### Search over strain along [110] under uniaxial stress for a chosen density of Ba2ZrTiO6 (P4/mmm)

Runs with rigid-ion Morse in LAMMPS are used to find the strain along [110] under uniaxial stress at which Ba2ZrTiO6 (P4/mmm) reaches a density of 6.142 g/cm³. A deviation of up to 0.004 g/cm³ is accepted. Calculations are available only at -1.5, -0.75, 0, +0.75 and +1.5 %.

The starting point is 0 %. There the value is 6.111 g/cm³. A result that is too low calls for a change of setting. The change is chosen because stretching a crystal usually lowers its density. −0.75 % is taken next. It yields 6.133 g/cm³. Further in the same direction lies −1.5 %. The run there gives 6.155 g/cm³. Settings −1.5 % and −0.75 % are neighbours. One result lies above 6.142 g/cm³, the other below it. Both are outside the tolerance. The closer result belongs to −0.75 % and is 6.133 g/cm³. A linear estimate places the target at about −1.06 %.